We look for the strain along [11-20] under uniaxial stress at which the uniaxial stress of SiC (P3m1) reaches -9.1 GPa, within 2.0 GPa, using r2SCAN in the unnamed code. The available settings are -3, -1.5, +1.5 and +3 %, and runs are limited to these.

First, at +3 %: 13.8 GPa. Next comes +1.5 %, chosen because more stretching needs more tensile stress and the value so far is too high. This run gives 7.2 GPa.

The linear estimate from the last two runs is about -2.2 %. At -1.5 %, the nearest setting available, the result is -7.8 GPa. Since this falls within the tolerance, no further run is needed.